# Adjusting the maximum zone-centre phonon frequency without LO shift of AlCuTe2 (P3m1) by varying the pressure

Here the aim is to adjust the pressure until the maximum zone-centre phonon frequency without LO shift of AlCuTe2 (P3m1) comes within 3.0 cm⁻¹ of 358.8 cm⁻¹. Each run is a calculation with MACE-MPA-0 in MACE 0.3.16. The available settings are limited to 0, 2, 4 and 6 GPa, and the answer must be sought among these.

At 2 GPa, the calculated value is 343.0 cm⁻¹. Because the value is too low and one run gives no sense of direction, we make a second run, at 6 GPa. This gives 374.1 cm⁻¹.

The last two runs define a straight line, which crosses the target at approximately 4.0 GPa. At the nearest available setting, 4 GPa, we obtain 359.6 cm⁻¹. The result meets the target of 358.8 cm⁻¹ within the tolerance, and no further runs are needed.

The following table summarizes the runs discussed so far, arranged in the sequence in which they were performed.

```
pressure (GPa)  max. phonon at Γ, no LO shift (cm⁻¹)
2                                              343.0
6                                              374.1
4                                              359.6
```